Using GPAW with PBE, we search for the biaxial strain in the (0001) plane at which MoP (WC type) has a Fermi velocity of 6.56 ×10⁵ m/s, to within 0.03 ×10⁵ m/s. Runs can be done at -2.4, -1.6, -0.8 and 0 %, but not at any setting in between or beyond.

At -1.6 %, the first result is 6.37 ×10⁵ m/s. That is too low, and one run does not show which way to go, so a second run is made at -2.4 %. It gives 6.55 ×10⁵ m/s. This lies within the tolerance, and we stop here after two runs.